**Target volume per atom for GeSn3C2 (P6_3mc) through adjustment of the biaxial strain in the (11-20) plane**

The target is a volume per atom of 19.174 Å³ for GeSn3C2 (P6_3mc), with a tolerance of 0.060 Å³. We vary the biaxial strain in the (11-20) plane and calculate each setting with PBEsol in VASP. Keep in mind that calculations can be run only at -1.5, 0, +1.5 and +3 %, so the answer has to be one of these settings.

The search begins at 0 %, with a result of 19.548 Å³.

The result so far is too high, and stretching a crystal usually gives it more volume. On that basis the search continues with -1.5 %, which returns 19.171 Å³.

This meets the target of 19.174 Å³ within the tolerance, so no further runs are needed.

If we interpolate between the runs, the setting for exactly 19.174 Å³ comes out at about -1.49 %.